Which of the films with (010) faces has the wanted ionisation energy

Which of 11 films with (010) faces has an ionisation energy of 5.53 eV, within 0.08 eV? To find out, the ionisation energy is calculated with PBE in VASP 6.6.1 for one candidate at a time.

The table below lists the mean nearest-neighbour distance of each candidate, as known from earlier calculations.

\begin{tabular}{lrrr}
\hline
candidate & crystal structure & film & mean nearest-neighbour distance (Å) \\
\hline
HfVO4(010) & Pc & 14.8 Å & 1.883 \\
BeCd2Se2S(010) & Imm2 & 6.1 Å & 2.365 \\
KSb(010) & P2\_1/c & 7.1 Å & 3.147 \\
AlGa2AsP2(010) & – & 12 Å, As at the surface & 2.375 \\
SnSiO4(010) & Cmmm & 6.5 Å & 1.863 \\
Al2AsP(010) & Cm & 11.9 Å & 2.387 \\
Ga3AlN4(010) & Cm & 8.0 Å & 1.889 \\
Ge2Sn2Te3Se(010) & Cm & 4.3 Å & 2.768 \\
Na4VSbAs4(010) & I222 & 7.0 Å & 2.635 \\
MgSiAs2(010) & Pna2\_1 & 4.2 Å & 2.359 \\
ScAlN2(010) & Cm & 10.1 Å & 1.912 \\
\hline
\end{tabular}

For films with (010) faces, earlier results indicate that the ionisation energy is mostly lower where the mean nearest-neighbour distance is larger. The choice of candidates follows this trend.

For SnSiO4(010), the first candidate, the calculation yields 7.51 eV.

Too high. Following the rule of thumb, we move to a larger mean nearest-neighbour distance and calculate Na4VSbAs4(010) (2.635 Å), which gives 3.75 eV.

If the value changed linearly with the mean nearest-neighbour distance, the target would lie at about 2.270 Å. Of the candidates still open, MgSiAs2(010) (2.359 Å) is the closest, and it gives 5.53 eV.

This value lies within the tolerance of the target, so this crystal is the one we were looking for.